Locating a crystal with a set band gap among crystals that contain gallium

Among 15 crystals that contain gallium, a band gap of 0.811 eV, within 0.090 eV, is sought. Each candidate is calculated in turn with LAK in VASP. The crystal structures had been relaxed with PBE before these calculations. Each candidate is listed with its known mean atomic mass:

```
candidate           mean atomic mass (u)
ScAl2GaIn2N6 (Cm)                   40.2
GaInO3 (R32)                        46.5
Ga4In2As3P3 (P3m1)                  68.9
GaInSbAs (Pmm2)                     95.3
Sc3Ga2N5 (I4/mmm)                   34.4
AlGaCu2Se4 (I-4)                    67.5
AlGa5P2N4 (Cm)                      41.1
Ga2InAs3 (Imm2)                     79.8
HfGa5Co (P4/mmm)                    83.7
Al2GaP3O12 (C2)                     22.7
Ga7As2P5 (R3m)                      56.6
AlGa2InSb4 (P1)                     96.0
AlGa2InAs4 (R3m)                    72.6
Al2GaSb2As (P3m1)                   73.7
Al2Ga3P5 (I-4m2)                    41.8
```

Among crystals that contain gallium, those with a higher mean atomic mass have mostly had a smaller band gap in earlier results, and the search uses this.

1. ScAl2GaIn2N6 is calculated first and gives 2.228 eV.
2. Too high. Next is a crystal with a higher mean atomic mass: AlGaCu2Se4, at 67.5 u. It gives 1.142 eV.
3. Following a linear estimate, the target should lie at a mean atomic mass of about 75.8 u. No remaining crystal is closer to this than Al2GaSb2As, at 73.7 u. Its result is 0.709 eV.
4. Drawing a straight line through the two most recent results points to a mean atomic mass of roughly 72.2 u. Among the candidates left, AlGa2InAs4 lies closest, at 72.6 u, and its calculation returned 0.846 eV.

That is close enough to the target, and this crystal is the one looked for.